Target: a Drude plasma energy of 4.56 eV, within 0.20 eV, among 12 crystals of the CdI2 type. Candidates are computed in turn with PBE in VASP 6.6.1. From earlier calculations, the candidates have the following volumes per atom:

| candidate | volume per atom (Å³) |
|---|---|
| Ga2Cu | 15.66 |
| Co2Cu | 11.25 |
| IrRu2 | 14.04 |
| LiSi2 | 18.49 |
| IrTe2 | 25.36 |
| SrSi2 | 23.68 |
| Sn2O | 19.86 |
| CoRu2 | 12.95 |
| PtRu2 | 14.43 |
| RhTe2 | 24.84 |
| Al2Cu | 14.76 |
| In2Cu | 21.39 |

Since a larger volume per atom has mostly meant a lower Drude plasma energy for crystals of the CdI2 type in earlier results, the next candidate is picked by its volume per atom. The first candidate, Ga2Cu, gives 8.53 eV. This is too high. The next candidate should have a larger volume per atom. IrTe2, at 25.36 Å³, gives 4.70 eV. This crystal fits the target, so the search stops here.